### A screen of crystals of space group P4/mmm for a target volume per atom

The search covers 11 crystals of space group P4/mmm. Its aim is a volume per atom of 15.6 Å³, within 0.8 Å³. Each step is one calculation with r2SCAN+rVV10 in VASP 6.6.1. The following table lists each candidate with its mean atomic mass.

| candidate | mean atomic mass (u) |
|---|---|
| MgScNO | 24.8 |
| BaPbBi2 | 190.6 |
| TaAu3 | 193.0 |
| MgSnTe2 | 99.6 |
| PbSb | 164.5 |
| Mg2SO | 24.2 |
| BaSrHf2O6 | 67.8 |
| NbWSi4 | 64.8 |
| Sr2HfNbO6 | 54.3 |
| SbAs | 98.3 |
| HfTiN2 | 63.6 |

The choice of candidate follows a rule for crystals of space group P4/mmm. In earlier results, a higher mean atomic mass mostly came with a larger volume per atom.

The search starts with BaPbBi2. The result is 33.4 Å³.

This is above the target. The next candidate should have a lower mean atomic mass. The choice is Sr2HfNbO6 (54.3 u), which gives 13.6 Å³.

If the last two results are joined by a straight line, the target corresponds to a mean atomic mass of roughly 68.1 u. Among those not yet calculated, BaSrHf2O6 (67.8 u) is nearest, and the result is 14.0 Å³.

The result falls short. Next comes SbAs, with a higher mean atomic mass of 98.3 u. The calculation gives 24.6 Å³.

No match was found. For the wanted crystal, the mean atomic mass should lie between 67.8 u and 98.3 u. This follows from the results so far and from the rule that guided the search. No candidate left untried falls between these values. The result nearest to this range was that of BaSrHf2O6, at 14.0 Å³.